The aim is to find the biaxial strain in the (0001) plane at which the mean nearest-neighbour distance of AlIn3As3N (P3m1) reaches 2.361 Å, to within 0.002 Å. Calculations with GFN1-xTB in tblite are used for this. Runs can be performed only at -1.2, 0, +1.2 and +2.4 %.

First run: 2.369 Å at 0 %. The value so far is too high. Since stretching a crystal usually moves its atoms apart, the next setting is -1.2 %, which gives 2.360 Å. That is close enough to 2.361 Å, and the search finishes here. Interpolation between the runs puts exactly 2.361 Å at about -1.07 %.